This search covers 13 crystals of three elements. The target is a band gap of 6.487 eV, within 0.300 eV, and each candidate gets its own DD-r2SCANH+SOC run in the unnamed code. Before the calculations, the structures were relaxed with r2SCAN. Each candidate's mean atomic mass is given here:

| candidate | mean atomic mass (u) |
|---|---|
| LaLuO3 (P-6m2) | 72 |
| LaYO3 (P-6m2) | 55 |
| HfGeO4 (I4_1/a) | 53 |
| TiZnF6 (R-3) | 28 |
| ZrZnF6 (R-3) | 34 |
| NbBiO4 (P2/c) | 61 |
| TiGeO4 (I4_1/a) | 31 |
| ZrGeO4 (I4_1/a) | 38 |
| HfZnF6 (R-3) | 45 |
| YCuO2 (P6_3/mmc) | 46 |
| TaBiO4 (P2/c) | 76 |
| LaScO3 (P-6m2) | 46 |
| LaVO4 (I4_1/amd) | 42 |

Earlier results show a trend for crystals of three elements. A higher mean atomic mass usually comes with a smaller band gap. We choose candidates with this in mind.

The search begins with YCuO2. The result is 4.560 eV. That falls short. A lower mean atomic mass should help, so we take ZrZnF6 with 34 u. It yields 12.252 eV. The linear estimate is a mean atomic mass of about 43 u. The closest remaining candidate is LaVO4, at 42 u, which gives 5.673 eV. A straight line through the last two results puts the target at a mean atomic mass of about 41 u. Of the remaining crystals, ZrGeO4 comes nearest (38 u). It gives 6.681 eV. This is the crystal we wanted. We stop here.